**Searching films with (010) faces that contain phosphorus for a target ionisation energy**

To find an ionisation energy of 5.54 eV within 0.02 eV among 13 films with (010) faces that contain phosphorus, the candidates are calculated one by one with PBEsol in VASP 6.6.1.

For each candidate, the band gap is known from earlier calculations and is given below.

| candidate | crystal structure | film | band gap (eV) |
|---|---|---|---|
| Al6Sb3AsP2(010) | Cm | 12.4 Å | 0.548 |
| Ga4InP5(010) | Cm | 3.9 Å | 1.758 |
| GaAlP2(010) | Pmc2_1 | 20.0 Å | 1.518 |
| AlIn4As2P3(010) | Cm | 8.3 Å | 1.213 |
| Al3SbAsP(010) | Cm | 4.1 Å | 1.758 |
| Al4SbAs2P(010) | Cm | 8.1 Å | 0.965 |
| Al2Ga2SbAsP2(010) | Cm | 8.0 Å | 0.949 |
| Al3GaIn2As3P3(010) | Cm | 6.1 Å | 0.417 |
| Ga4SbAsP2(010) | Cm | 4.0 Å | 1.514 |
| Ga3InSb2AsP(010) | Cm | 10.5 Å | 0.645 |
| AlB3P2N2(010) | Cm | 4.6 Å | 0.321 |
| In3As2P(010) | Imm2 | 12.8 Å | 0.722 |
| Ga3SbAsP(010) | Cm | 8.1 Å | 0.852 |

Earlier results for films with (010) faces that contain phosphorus show that those with a larger band gap mostly have a higher ionisation energy. This guides the choice of candidates.

The search starts with AlIn4As2P3(010), whose ionisation energy comes out as 5.23 eV.

Too low a value calls for a larger band gap, so Ga4InP5(010) (1.758 eV) follows. It gives 5.53 eV.

This crystal fulfils the condition, which concludes the search.